Among 10 crystals that contain potassium, which one reaches a minimum direct gap of 2.3 eV, within 0.1 eV? Calculations with r2SCAN+D3(BJ) in GPAW go through them one at a time. The structures used here had been relaxed beforehand with a different method, r2SCAN.

Each candidate's mean atomic mass is already available. Here they are.

| candidate | structure | mean atomic mass (u) |
|---|---|---|
| KCdHCO3 | P-6m2 | 30 |
| KCdI3 | cubic perovskite | 106 |
| K3P | Fm-3m | 37 |
| K2GeSnCl6 | Pm | 48 |
| K2TeOF4 | Cmcm | 37 |
| K3Sb | Fm-3m | 60 |
| KBrF4 | I4/mcm | 32 |
| K3Bi | Fm-3m | 82 |
| KSnI3 | cubic perovskite | 108 |
| KIO3 | R3m | 43 |

In earlier results for crystals that contain potassium, a smaller minimum direct gap mostly came with a higher mean atomic mass, so the mean atomic mass serves as a guide.

Candidate one is KBrF4, and it gives 3.8 eV.

That is too high, so a crystal with a higher mean atomic mass is next: K2GeSnCl6, whose mean atomic mass is 48 u. It gives 3.5 eV.

Too high, so the next pick has a higher mean atomic mass. That is K3Bi, at 82 u, and it comes out at 0.8 eV.

Using a linear estimate, a mean atomic mass of about 63 u should hit the target. The best match left is K3Sb, with 60 u, and its result is 1.3 eV.

Result: no crystal found. The expected mean atomic mass is somewhere between 48 u and 60 u, going by the data so far and the rule used to pick candidates. No untried candidate lies in that interval. For reference, the closest value came from K3Sb: 1.3 eV.